We wish to identify which of 9 crystals that contain zinc comes within 0.04 eV of a band gap of 0.16 eV. Each candidate is calculated separately in VASP with LDA. All structures had been relaxed beforehand, using r2SCAN.

The table below gives the mean atomic mass of each candidate, which is known in advance.

| candidate | mean atomic mass (u) |
|---|---|
| Mg2Zn2CdO5 (Imm2) | 37 |
| ZnAlAsS (R3m) | 50 |
| Zn3SiS (P3m1) | 51 |
| Zn2TeS (R3m) | 73 |
| Zn3SiGe2C3S3 (P31m) | 42 |
| Zn8SO7 (P3m1) | 42 |
| V2Zn5In (C222) | 68 |
| ZnPbTe2 (I4/mcm) | 132 |
| SrZn3Ga (I4mm) | 71 |

For crystals that contain zinc, earlier results suggest a simple rule: where the mean atomic mass is higher, the band gap is mostly smaller. We let this rule guide the search.

We begin with ZnAlAsS. Its band gap comes out as 1.11 eV.

The result lies above the target. We therefore turn to Zn2TeS, which has a higher mean atomic mass of 73 u, and obtain 0.16 eV.

Its value matches the target of 0.16 eV within the tolerance, so this crystal is the one we sought.